**Biaxial strain in the (0001) plane required for a given mean nearest-neighbour distance of Na2TaNbO6 (R3)**

Problem: find the biaxial strain in the (0001) plane at which the mean nearest-neighbour distance of Na2TaNbO6 (R3) reaches 2.0239 Å within 0.0010 Å. The mean nearest-neighbour distance is calculated with PET-OMat-S in UPET. The set of permitted settings is restricted to -1.5, -0.75, 0, +0.75 and +1.5 %.

Starting at 0 %, the result is 2.0205 Å. It is known that stretching a crystal usually moves its atoms apart. With the present value too low, the next run uses +0.75 % and gives 2.0261 Å. No available setting meets the tolerance. The target 2.0239 Å lies between the results for 0 % and +0.75 %, which are neighbouring settings, but neither result is close enough. The closer of the two is +0.75 %, with 2.0261 Å. Linear interpolation between the two results reaches the target at about +0.46 %.